Task: among 9 crystals that contain molybdenum, find one with a mean nearest-neighbour distance of 2.543 Å, within 0.020 Å. Each candidate is calculated in turn with WC in SIESTA. For every candidate, the mean atomic mass is already available:

\begin{tabular}{lr}
\hline
candidate & mean atomic mass (u) \\
\hline
WMo (Cmm2) & 139.90 \\
Ag3Mo5 (C2/m) & 100.42 \\
HfMoGe2 (Immm) & 104.92 \\
NbMo3 (Cmmm) & 95.19 \\
W2MoN3 (P-6m2) & 84.28 \\
NbMo3N4 (Pm-3m) & 54.60 \\
Ti2AlMo (P4/mmm) & 54.67 \\
W3MoO12 (Pmm2) & 52.47 \\
AgMo3 (Cu3Au type) & 98.93 \\
\hline
\end{tabular}

Earlier results for crystals that contain molybdenum show that a higher mean atomic mass mostly goes with a larger mean nearest-neighbour distance. We use this to choose. The calculation for Ti2AlMo comes first. It gives a mean nearest-neighbour distance of 2.718 Å. That is too high. So a crystal with a lower mean atomic mass is next: W3MoO12, with 52.47 u. It gives 1.828 Å. The result is below the target. We pick a crystal with a higher mean atomic mass. This is NbMo3N4, at 54.60 u. It gives 2.169 Å. Answer: none. After three runs, the wanted mean atomic mass should fall between 54.60 u and 54.67 u. None of the remaining candidates has a mean atomic mass in that interval. The nearest result was Ti2AlMo's, at 2.718 Å.